The pressure at which the change in volume per atom of Sr3Hf2O7 (I4/mmm) reaches −3.44 %, within 0.20 %, was sought by calculations at the PBE level with VASP. No runs can be carried out except at 2.5, 5, 7.5 and 10 GPa.

Initially, 10 GPa was used, and −6.19 % was obtained. A value below the target was obtained in the first run, which used a setting at one end of the range. The search is therefore continued on the one remaining side, with 7.5 GPa. The result is −4.83 %. According to a straight line through the last two runs, the target lies at about 4.9 GPa. The closest setting available, 5 GPa, gave −3.35 %. This lies within the tolerance, and the search is ended.